For CoRh (P3m1), the question was at which biaxial strain in the (0001) plane its density of states near the Fermi level would equal 1.352 states/eV per atom, to within 0.009 states/eV per atom. Runs with PBEsol in FLEUR MaX-R8.1 were made to answer it. The calculations were restricted to the settings -2.4, -1.2, 0, +1.2 and +2.4 %, and no other values were accessible.

At +1.2 %, the first run gave 1.299 states/eV per atom.

The value lay below the target, but one run did not indicate the direction of change. A second run at 0 % gave 1.252 states/eV per atom.

A straight line through the last two runs reached the target at about +2.6 %. The nearest available setting was +2.4 %, which gave 1.357 states/eV per atom.

That value was close enough to 1.352 states/eV per atom, and no further runs were made. In total the search took three runs.

The complete sequence of runs is summarised in the table that follows.

| strain (%) | DOS within 0.2 eV of the Fermi level (states/eV per atom) |
|---|---|
| 1.2 | 1.299 |
| 0 | 1.252 |
| 2.4 | 1.357 |